Crystals of space group F-43m with a specified degree of spin polarisation near the Fermi level

Target: degree of spin polarisation near the Fermi level = 99 % ± 3 %. Candidates: 10 crystals of space group F-43m. Method: PBEsol in GPAW 26.7.0, one candidate per run. Earlier calculations give the following values of mean nearest-neighbour distance for the candidates.

| candidate | mean nearest-neighbour distance (Å) |
|---|---|
| Mn2CoSi | 2.410 |
| AlCoCuRu | 2.510 |
| MnNiRhGe | 2.551 |
| AlCoCuRh | 2.510 |
| MnNiRhSn | 2.647 |
| Mn2PtMo | 2.611 |
| MnNiRhSi | 2.514 |
| Fe2NiSi | 2.419 |
| KNaVF6 | 2.016 |
| MnNiRhPb | 2.691 |

The choice is guided by earlier results for crystals of space group F-43m, in which a larger mean nearest-neighbour distance was mostly accompanied by a lower degree of spin polarisation near the Fermi level. The first candidate is MnNiRhGe, with a degree of spin polarisation near the Fermi level of 32 %. The value is below the target, which calls for a smaller mean nearest-neighbour distance. Mn2CoSi, at 2.410 Å, gives 98 %. The tolerance is met, and this crystal is the one looked for. The search took two runs.